## A target formation energy sought across crystals that contain indium

This entry documents a search among 12 crystals that contain indium for a formation energy of -0.4376 eV/atom (tolerance 0.0400 eV/atom), evaluating candidates individually with PBEsol in VASP.

Each candidate's mean nearest-neighbour distance has already been calculated. The values are given in the table below.

| candidate | mean nearest-neighbour distance (Å) |
|---|---|
| Al9GaIn2N12 (P31m) | 1.9116 |
| In2Ni3Sn (P-6m2) | 2.6038 |
| InNiAg2 (P3m1) | 2.6732 |
| In5Sb3As2 (R3m) | 2.7202 |
| Al3Ga2InAs6 (Cm) | 2.4639 |
| InAuS3 (Cc) | 2.3851 |
| In3SbP2 (Imm2) | 2.5886 |
| LiInS2 (Pna2_1) | 2.4288 |
| Ga2In2Bi3Sb (Pm) | 2.9599 |
| Al3InAs3P (Pm) | 2.4432 |
| GaInSbAs (Pmn2_1) | 2.5563 |
| In3AgAu2 (P3m1) | 2.8419 |

The search draws on a tendency seen in earlier results for crystals that contain indium, where those with a larger mean nearest-neighbour distance mostly also have a higher formation energy. InNiAg2 is taken first. Its formation energy comes out as 0.1377 eV/atom. The value is above the target. Next comes a crystal with a smaller mean nearest-neighbour distance: InAuS3, at 2.3851 Å. Its result is -0.2701 eV/atom. To bring the result down, a crystal with a smaller mean nearest-neighbour distance is chosen, namely Al9GaIn2N12 at 1.9116 Å, and it yields -1.1408 eV/atom. The search closes here without a result. According to the results collected and the rule used to guide the search, a crystal meeting the aim would have a mean nearest-neighbour distance from 1.9116 Å to 2.3851 Å, and no untried candidate lies in this range. The closest approach, -0.2701 eV/atom, belongs to InAuS3.